Finding the pressure for a target lattice parameter b in TaNbAl4Ni2 (Cm)

The task is to find the pressure that gives TaNbAl4Ni2 (Cm) a lattice parameter b of 3.7096 Å. The result may differ from the target by 0.0030 Å. Each run uses PBEsol in GPAW. The only settings that can be computed are 0, 2.5, 5, 7.5 and 10 GPa.

The search starts at 0 GPa. The result is 3.7660 Å.
The last value was too high. It is known that pressure usually shortens the lattice parameters. We therefore try 2.5 GPa. With this setting the result is 3.7517 Å.
A linear estimate from the last two runs puts the target near 9.9 GPa. The closest setting that can be used is 10 GPa. The run there gives 3.7091 Å.
The result lies within the tolerance. The search took three runs in total.